# Screening crystals of space group R-3m for a target elastic constant C11

PBEsol calculations in VASP, done one candidate at a time, are used to find which of 13 crystals of space group R-3m has an elastic constant C11 within 9.0 GPa of 246.2 GPa. For each candidate, the mean nearest-neighbour distance is available from earlier calculations:

```
candidate   mean nearest-neighbour distance (Å)
Ca3La3CdPb                                3.477
K4PdPt                                    3.252
Ti2GaC                                    2.271
KGaO2                                     2.194
Li2HCl                                    2.289
K4BrCl3                                   3.149
Mg2Pt3O8                                  2.034
CsBiTe2                                   3.301
KScTe2                                    3.058
InSbTe2                                   3.115
Mg2ZnCdS4                                 2.582
CdPb3Te4                                  3.142
LiSbS2                                    2.686
```

We can use a trend from earlier results for crystals of space group R-3m: those with a larger mean nearest-neighbour distance mostly show a lower elastic constant C11.

The first candidate is KGaO2, and its elastic constant C11 comes out as 213.8 GPa. The value is too low. Mg2Pt3O8, whose mean nearest-neighbour distance is smaller at 2.034 Å, comes next and gives 250.7 GPa. This crystal meets the target within the tolerance, and no further candidates need to be checked.